Finding the strain along [001] under uniaxial stress that gives CoNiBi2O6 (P4mm) the wanted density

The question addressed here is at which strain along [001] under uniaxial stress the density of CoNiBi2O6 (P4mm) reaches 8.96 g/cm³, within 0.01 g/cm³, and calculations with VASP 6.6.1 at the rev-vdW-DF2 level are used to answer it. Only the settings -2, -1, 0, +1 and +2 % are accessible to the calculations, which restricts the comparison to these points.

Starting at -2 %, one obtains 9.14 g/cm³.
The result so far was too high, and since stretching a crystal usually lowers its density, the next run used 0 %, which gave 9.03 g/cm³.
A straight line through the last two runs reaches the target at about +1.3 %, and the nearest available setting, +1 %, gives 8.98 g/cm³.
Since the change so far is in the right sense but too small, the calculation is repeated further along at +2 % and yields 8.93 g/cm³.
No available setting satisfies the target of 8.96 g/cm³. The results for the adjacent settings +1 % and +2 % lie on either side of it without coming within the tolerance, and the nearer of them, +1 %, gives 8.98 g/cm³. Interpolating linearly between the two suggests that the target would be reached at about +1.4 %.